## A worked example: the lattice parameter c of KScRu2O6 (P4/mmm) as a function of the pressure

Using PBEsol in Quantum ESPRESSO 7.5, we will search for the pressure at which the lattice parameter c of KScRu2O6 (P4/mmm) comes to 7.388 Å, allowing a deviation of 0.004 Å. You cannot pick any value you like here. Runs are possible at 0, 3, 6 and 12 GPa, and at no other settings.

At 0 GPa, the first run comes out at 7.419 Å. So far the value is too high. Since pressure usually shortens the lattice parameters, the next setting should lie on the side this points to, so we try 6 GPa. It gives 7.375 Å. From the last two runs, a linear estimate puts the target at roughly 4.2 GPa. We take 3 GPa, the nearest available setting, and obtain 7.396 Å. No setting gives a result within the tolerance. The two neighbours 3 GPa and 6 GPa have results on either side of the target of 7.388 Å, and 3 GPa is the closer of them with 7.396 Å. A straight line between the two results would meet the target at about 4.1 GPa.

All of the runs discussed so far are collected in the following table, from first to last.

```
pressure (GPa),c (Å)
0,7.419
6,7.375
3,7.396
```